## Density among crystals of space group P-3m1 that contain iodine

Among 10 crystals of space group P-3m1 that contain iodine, the one sought has a density of 4.31 g/cm³, allowing 0.10 g/cm³. Its density is obtained candidate by candidate with PBE+D3(BJ) in VASP 6.6.1. Each candidate's mean atomic mass, known beforehand, is given in the following table.

```
candidate  mean atomic mass (u)
La2PI2                      113
GaBiI                       135
InAuI4                      137
Sn3PbI8                     132
InAgI4                      122
LiInI4                      105
ZnB2I8                      100
CdB2I8                      104
SnPb3I8                     146
CaB2I8                       98
```

Among crystals of space group P-3m1 that contain iodine, a higher mean atomic mass has mostly gone with a higher density in earlier results, and the search uses this to choose. CaB2I8 comes first. Its density is 3.91 g/cm³. Since the result falls short of the target, CdB2I8 follows, its mean atomic mass being higher at 104 u. The result is 4.29 g/cm³. Here the crystal that was looked for is found, and no further candidates are needed.